# ReMoS4 (P-3m1): reaching a set lattice parameter c by adjusting pressure

The aim of this search is the pressure that brings the lattice parameter c of ReMoS4 (P-3m1) to 23.75 Å within 0.05 Å. All runs use PBE+D3(BJ) in VASP. For this question I am limited to the settings 0, 1, 2 and 4 GPa, and I cannot place runs between them.

At 0 GPa I get 23.90 Å.

The value so far was too high. Since pressure usually shortens the lattice parameters, I moved to 1 GPa, on the side this points to, and obtained 23.66 Å. I end this search without a setting that fits. The results for the neighbouring settings 0 GPa and 1 GPa lie on either side of 23.75 Å, yet both fall outside the tolerance. I report 1 GPa as the closest, with 23.66 Å, and note that a straight line between the two results would reach the target at about 0.6 GPa.